## Finding the right biaxial strain in the (0001) plane for a chosen band gap in Ag2PbAsI (P3m1)

The question here is which biaxial strain in the (0001) plane brings the band gap of Ag2PbAsI (P3m1) to 0.496 eV, within 0.007 eV. We answer it with PBE+D3 calculations in CP2K. The choice is limited to the settings that can actually be calculated, namely -1.5, -0.75, 0, +0.75 and +1.5 %.

We start at 0 % and get 0.461 eV.

That is too low, and a single run does not show which way to go, so the next run is at +1.5 %. It gives 0.398 eV.

A linear estimate from the last two runs points to about -0.83 %. The nearest setting we can use is -0.75 %, and it gives 0.497 eV.

That is within the tolerance, so the search ends here after three runs.